## Adjusting strain along [0001] under uniaxial stress to reach a set uniaxial stress in Co3Rh (P-6m2)

At which strain along [0001] under uniaxial stress would the uniaxial stress of Co3Rh (P-6m2) come to 2.92 GPa, within 0.40 GPa? This was determined by PBEsol calculations in VASP 6.6.1. Calculations could be carried out only at -1, -0.5, +0.5 and +1 %.

The search began at -1 %, which gave -3.85 GPa. Because more stretching needs more tensile stress, a result that was too low indicated which side to search next. The workflow ran -0.5 % and obtained -1.91 GPa. The change was in the right direction but too small. A run further on, at +1 %, gave 3.71 GPa. The runs at -0.5 % and +1 % enclosed the target. A run at +0.5 %, between them, gave 1.87 GPa. No setting satisfied the tolerance. The results for the neighbouring settings +0.5 % and +1 % enclosed the target of 2.92 GPa, and the closer one was for +1 %, at 3.71 GPa. A straight line through both results crossed the target at about +0.79 %.